### Searching crystals that contain magnesium for a chosen shear modulus

The task is to find which of 13 crystals that contain magnesium comes to a shear modulus of 59.6 GPa, allowing 2.0 GPa. The candidates are calculated with PET-OMAD-S in UPET, one at a time. The following table shows the mean nearest-neighbour distance of the candidates, which is known from earlier calculations.

\begin{tabular}{lrr}
\hline
candidate & structure & mean nearest-neighbour distance (Å) \\
\hline
Ca2Mg4Te3S3 & C2/m & 2.7123 \\
MgSnN2 & P3m1 & 2.0490 \\
CaMgC2O6 & R-3 & 1.4775 \\
MgHgS2 & P-4m2 & 2.4696 \\
MgCd7Si4 & P-43m & 2.7477 \\
Mg4Te3S & Pm-3m & 2.8768 \\
Mg7HgTe2Se6 & Amm2 & 2.6025 \\
MgZnCu2 & Heusler & 2.5936 \\
MgAl2GeC & P3m1 & 2.2742 \\
Mg6AsP2Br3 & R32 & 2.6374 \\
MgNi3C & Pm-3m & 2.0422 \\
MgZnW2O8 & P2 & 1.8782 \\
MgZnSn2O6 & R3 & 2.0361 \\
\hline
\end{tabular}

Earlier results for crystals that contain magnesium show that those with a larger mean nearest-neighbour distance mostly have a lower value of the shear modulus. This was used to guide the choice of candidates.

The first candidate is MgNi3C, and its shear modulus comes out as 74.2 GPa. Since the result is above the target, a crystal with a larger mean nearest-neighbour distance is chosen next. This is MgAl2GeC, whose mean nearest-neighbour distance is 2.2742 Å, and it gives 18.8 GPa. A linear estimate points to a mean nearest-neighbour distance of about 2.1033 Å. Among the remaining crystals, MgSnN2 is closest (2.0490 Å). For it, 59.6 GPa is found. With this value inside the tolerance, this crystal is the one that was looked for.